## Finding the biaxial strain in the (001) plane at which TiCrCo4 (F-43m) reaches a target mean nearest-neighbour distance

At what biaxial strain in the (001) plane does TiCrCo4 (F-43m) reach a mean nearest-neighbour distance of 2.4206 Å, within 0.0030 Å? Calculations with PBE in GPAW 26.7.0 can answer that, as follows. Runs can be set up at -2.25, -1.5, -0.75 and 0 %, but not at any setting other than these.

The first run, at −0.75 %, gives 2.4551 Å. The value so far is too high. Since stretching a crystal usually moves its atoms apart, the next setting to try is −1.5 %, which gives 2.4368 Å. A straight line through the last two runs reaches the target at about −2.16 %. The nearest available setting is −2.25 %, which gives 2.4189 Å. That falls within the tolerance around the target, which ends the search.